### Setting the biaxial strain in the (100) plane to obtain a given density for ZnCr4CuO8 (I-4m2)

Using PBEsol in VASP, we determine the biaxial strain in the (100) plane at which ZnCr4CuO8 (I-4m2) attains a density of 5.38 g/cm³, to within 0.01 g/cm³. We compute this quantity only at 0, +1.2, +2.4 and +3.6 %.

The search begins at +3.6 %, which yields 5.32 g/cm³. The value so far is too low. Since stretching a crystal usually lowers its density, the next run uses +2.4 %, which gives 5.38 g/cm³. With this value inside the tolerance around the target of 5.38 g/cm³, the search concludes.